The aim of this search is to find which of 12 films with (001) faces has a surface energy of 0.6 J/m², within 0.1 J/m². The surface energy is calculated with PBE in GPAW for one candidate at a time.

Earlier calculations provide the mean nearest-neighbour distance of each candidate, and the table below summarises them.

| candidate | crystal structure | film | mean nearest-neighbour distance (Å) |
|---|---|---|---|
| ZrC(001) | rock salt | 18.8 Å | 2.3117 |
| AlNi(001) | P2_13 | 9.3 Å | 2.4108 |
| TaNb2C3(001) | Immm | 9.5 Å | 2.1711 |
| In(001) | I4/mmm | 4.6 Å | 3.2807 |
| Ge(001) | Pm-3m | 10.8 Å | 2.6140 |
| BaSi(001) | Cmcm | 8.3 Å | 2.8872 |
| Fe(001) | Fd-3m | 7.7 Å | 2.3903 |
| MgCuAs(001) | P4/nmm | 6.3 Å | 2.6860 |
| Co2Ir(001) | C2/c | 4.2 Å | 2.4898 |
| RhGe(001) | Pnma | 13.0 Å | 2.4727 |
| CoPdAs(001) | Pnma | 10.4 Å | 2.3938 |
| W2MoSi6(001) | C222 | 13.3 Å | 2.5126 |

Earlier results suggest a useful rule for films with (001) faces: where the mean nearest-neighbour distance is larger, the surface energy is mostly lower. The search followed this rule in choosing candidates. The search begins with W2MoSi6(001), for which the calculation gives 2.0 J/m². As this is above the target, the next candidate is BaSi(001), whose mean nearest-neighbour distance of 2.8872 Å is larger. Its calculation yields 0.5 J/m². The result agrees with the target of 0.6 J/m² within the tolerance, and the search among the crystals ends here.